# Tuning of the transverse speed of sound of SrO (rock salt) by share of Sr replaced by Mg

The share of Sr replaced by Mg at which the transverse speed of sound of SrO (rock salt) reaches 3.9 km/s within 0.1 km/s is sought. It is determined by SevenNet-l3i5+D3(BJ) calculations with SevenNet. Calculations can be carried out only at 0, 25, 50 and 75 %.

The first run, at 75 %, gives 4.6 km/s.

The opening run at the outermost setting gave too high a value. The search was accordingly continued on the only side left, with 50 %, for which 3.9 km/s was obtained.

With this, 3.9 km/s is matched within the tolerance after two runs, and the search is closed.